Task: among 11 crystals of three elements, find one with a band gap of 3.080 eV ± 0.100 eV. Candidates are calculated one by one with HSE06@PBE in GPAW 26.7.0. Relaxation of the structures had been done with r2SCAN+D3(BJ) in advance. The candidates are listed with their known mean atomic masses:

```json
[
  {"candidate": "GaB7P8 (Pmm2)", "mean atomic mass (u)": 24.6},
  {"candidate": "In6Se5S (Cm)", "mean atomic mass (u)": 93.0},
  {"candidate": "ZrBrN (Pmmn)", "mean atomic mass (u)": 61.7},
  {"candidate": "PHF2 (P2_12_12_1)", "mean atomic mass (u)": 17.5},
  {"candidate": "Si2H2O3 (R-3)", "mean atomic mass (u)": 15.2},
  {"candidate": "GaInSe2 (Cm)", "mean atomic mass (u)": 85.6},
  {"candidate": "AuPF4 (Cmmm)", "mean atomic mass (u)": 50.7},
  {"candidate": "Sb4Te3S3 (P2_1/m)", "mean atomic mass (u)": 96.6},
  {"candidate": "WMoTe4 (Cm)", "mean atomic mass (u)": 131.7},
  {"candidate": "B2AsN (Cmm2)", "mean atomic mass (u)": 27.6},
  {"candidate": "GaB3N4 (Imm2)", "mean atomic mass (u)": 19.8}
]
```

Earlier results for crystals of three elements show that those with a higher mean atomic mass mostly have a smaller band gap. This trend, which holds for crystals of three elements, was used to guide the choice.

The first candidate is In6Se5S. Its band gap comes out as 1.091 eV. The value falls short of the target. A lower mean atomic mass is chosen, that of ZrBrN (61.7 u), giving 3.117 eV. With this result the search ends, since this crystal is the one being looked for.